Our aim was to find a candidate among 8 crystals of two elements with a mean nearest-neighbour distance within 0.02 Å of 2.87 Å. The calculations were done one crystal at a time in MACE with MACE-MPA-0. We already have the mean atomic mass for all candidates. It is given in the following table.

| candidate | structure | mean atomic mass (u) |
|---|---|---|
| PtSn | NiAs type | 156.9 |
| SiGe6 | C2/m | 66.3 |
| FeNi3 | Fm-3m | 58.0 |
| Ni3Si | Cu3Au type | 51.0 |
| CrGe | P2_13 | 62.3 |
| Rh2Ru | Immm | 102.3 |
| AlAg | P4/mmm | 67.4 |
| CdPt3 | Cu3Au type | 174.4 |

Previous results for crystals of two elements suggest that the mean atomic mass and the mean nearest-neighbour distance tend to rise together: a higher mean atomic mass mostly means a larger mean nearest-neighbour distance. We let this guide our choice. We started with Ni3Si, which gives 2.48 Å. The result is too low. PtSn, with a mean atomic mass of 156.9 u, is a candidate with a higher mean atomic mass, and it gives 2.78 Å. Since this is too low, the next candidate should have a higher mean atomic mass. We chose CdPt3 (174.4 u) and got 2.86 Å. Since this is within the tolerance of the target, we can stop here.